## Tuning the band gap of CdS (wurtzite) through the pressure

The band gap of CdS (wurtzite) is to be brought to 1.32 eV, within 0.01 eV, by choosing the pressure. Calculations use PBE+D3 in GPAW 26.7.0. The structures were not relaxed with the method used here but with PBEsol. Only the settings 0, 1.5, 3, 4.5 and 6 GPa are available for calculation.

The search starts at 4.5 GPa, which gives 1.37 eV.

This value is too high. One run does not show which way to move, so a second run is made at 6 GPa. It gives 1.40 eV.

A linear estimate from the last two runs places the target near 2.0 GPa. The run at 1.5 GPa, the nearest available setting, gives 1.28 eV.

A linear estimate gives about 3.0 GPa. The nearest setting that can be used is 3 GPa. It gives 1.32 eV.

This is within the tolerance. The search is complete.